**Finding the biaxial strain in the (001) plane that gives Al2Ga3InN6 (P-4m2) a chosen mean nearest-neighbour distance**

The task is to find the biaxial strain in the (001) plane at which Al2Ga3InN6 (P-4m2) has a mean nearest-neighbour distance of 1.9657 Å, within 0.0010 Å, using MACE-MPA-0 in MACE. Calculations are available only at -1.5, 0, +1.5 and +3 %.

The first result, at 0 %, is 1.9569 Å.

+3 % comes next and gives 1.9745 Å. It was chosen because the value so far is too low and stretching a crystal usually moves its atoms apart.

By a straight line through the last two points the target lies at about +1.5 %. The run at +1.5 %, nearest to it, gives 1.9659 Å.

This meets the target of 1.9657 Å within the tolerance after three runs.